We want to know at which biaxial strain in the (001) plane the density of NiPt7Si4Ge4 (Pm) comes to 11.971 g/cm³, allowing 0.008 g/cm³ either way. PBE calculations in VASP will tell us. You can only run the calculation at the following settings: 0, +0.5, +1 and +1.5 %.

Our first run is at 0 %. The result is 12.021 g/cm³. We move to +0.5 %, since the value so far is too high and stretching a crystal usually lowers its density. This run gives 11.966 g/cm³.

This is within the tolerance, so the search ends here. By interpolation, the setting for exactly 11.971 g/cm³ is about +0.455 %.